**A crystal with a set defect formation energy, chosen from point defects in crystals that contain sulfur**

The defect formation energy of 11 point defects in crystals that contain sulfur is calculated one by one with PBE+D3(BJ) in Quantum ESPRESSO until one comes within 0.20 eV of 4.11 eV.

Earlier calculations provide the maximum shift of a host atom for every candidate, as listed in the table.

| candidate | crystal structure | defect | max. shift of a host atom (Å) |
|---|---|---|---|
| GaIn2S4 | P3m1 | In vacancy (4-fold site), cell of 27 atoms | 0.49 |
| CuBiSCl2 | Cmcm | Bi-on-S antisite, cell of 30 atoms | 0.81 |
| BiSCl | Pnma | S vacancy, cell of 23 atoms | 0.49 |
| GaIn3Se3S | P3m1 | Se vacancy (site 1 of 3), cell of 31 atoms | 0.29 |
| GeSnS4 | P3m1 | Sn-on-Ge antisite, cell of 24 atoms | 0.10 |
| In4Se3S | P3m1 | Se-on-In antisite (site 3 of 4), cell of 32 atoms | 0.55 |
| Al4TeSe2S | P3m1 | S vacancy, cell of 31 atoms | 0.21 |
| SnS2 | P6_3mc | S interstitial, cell of 25 atoms | 1.19 |
| Ga4Se3S | P3m1 | Li interstitial, cell of 33 atoms | 0.16 |
| AlPS4 | P222 | Al vacancy (site 1 of 2), cell of 23 atoms | 1.03 |
| GaInS2 | R3m | S vacancy (next to 3 In), cell of 27 atoms | 0.31 |

Since earlier results for point defects in crystals that contain sulfur show a larger maximum shift of a host atom mostly going with a higher defect formation energy, the maximum shift of a host atom is used to guide the choice. The first result is that of the Se-on-In antisite in In4Se3S: 2.25 eV. The result lies below the target. The next candidate therefore has a larger maximum shift of a host atom: the Al vacancy in AlPS4, at 1.03 Å, which gives 4.18 eV. This result, 4.18 eV for the Al vacancy in AlPS4, lies within the tolerance, and the search ends after two runs.